Biaxial strain in the (0001) plane as a control of the minimum direct gap in SiO2 (P3_121)

For SiO2 (P3_121), we seek the biaxial strain in the (0001) plane giving a minimum direct gap of 5.90 eV, with a tolerance of 0.01 eV, from LDA calculations carried out in SIESTA 5.4.2. The calculations start from structures previously relaxed with PBEsol. Calculations are available only at -1, 0, +1 and +2 %.

A first run at 0 % returns 5.98 eV. A single run leaves the direction open, and the value is above the target. We therefore calculate at −1 % as well and obtain 6.03 eV. From the last two runs, a linear estimate puts the target at about +1.6 %. The closest available setting is +2 %, which gives 5.90 eV. This value falls within the tolerance, and no further runs are needed.